This entry determines, by LDA calculations in SIESTA, the biaxial strain in its plane at which Bi2Te3 (single layer) attains a mean nearest-neighbour distance of 3.0832 Å within 0.0010 Å. For this question I am restricted to runs at 0, +0.75, +1.5 and +2.25 %.

At +0.75 % the result is 3.0871 Å. With the value too high at this point, I use the fact that stretching a crystal usually moves its atoms apart. Accordingly I run 0 % next, which gives 3.0806 Å. I end the search without a match. Between 0 % and +0.75 %, two neighbouring settings, the result passes 3.0832 Å, yet both fall outside the tolerance. Of the two, 0 % comes closest with 3.0806 Å. Interpolating linearly, I place the target at about +0.30 %.